### Search over biaxial strain in the (001) plane for a target density of ZnRh2O4 (spinel)

At which biaxial strain in the (001) plane does the density of ZnRh2O4 (spinel) reach 6.837 g/cm³, within 0.008 g/cm³? Calculations with CHGNet 0.3.0 in the chgnet package answer this. Runs are possible only at -2, -1, 0, +1 and +2 %.

At 0 %, the first calculation gives 6.873 g/cm³.

So far the value is too high. It is known that stretching a crystal usually lowers its density. This points to +1 % as the next setting. The result is 6.840 g/cm³. This lies within the tolerance. The search ends after two runs.